## Search for the thickness of a film with (100) faces at which GeO2 (rutile) reaches a set minimum direct gap

Aim: the thickness of a film with (100) faces that brings the minimum direct gap of GeO2 (rutile) to 3.376 eV, within 0.030 eV. Method: r2SCAN in GPAW 26.7.0. I can run the calculations only at the following settings: 4.4, 6.6, 8.9 and 11.1 Å.

At 11.1 Å, the first calculation yields 2.749 eV. Because the starting setting was already at the edge of the range and its result was too low, the search can only move in one direction. I take 6.6 Å and obtain 3.055 eV. I continue further in the same direction, to 4.4 Å. The result is 3.378 eV. That meets the target of 3.376 eV within the tolerance, and the search ends after three runs.